# Finding a crystal with a given effective hole mass among crystals of space group Pmn2_1

The search runs over 9 crystals of space group Pmn2_1. The target effective hole mass is 0.19 mₑ, within 0.02 mₑ. One candidate at a time gets an r2SCAN+D3(BJ) calculation in VASP 6.6.1. Here is the band gap of each candidate. We know these from earlier calculations.

```
candidate  band gap (eV)
In2TeSe              0.7
SnO                  1.7
Bi2S2ICl             2.1
Bi2Se2ICl            1.8
Mo2Se3S              0.9
CdSe4S               0.9
BiSbS2I2             1.9
AlSbAs2              0.9
Sb4Se3S3             1.2
```

Earlier results give us a hint for crystals of space group Pmn2_1. Those with a larger band gap mostly have a larger effective hole mass as well. We let this guide the choice.

First up is AlSbAs2, which gives 0.43 mₑ. That is too high. So we want a crystal whose band gap is smaller. We take In2TeSe, with a band gap of 0.7 eV. It gives 0.20 mₑ. This is close enough. In2TeSe comes out at 0.20 mₑ. In total we needed two runs.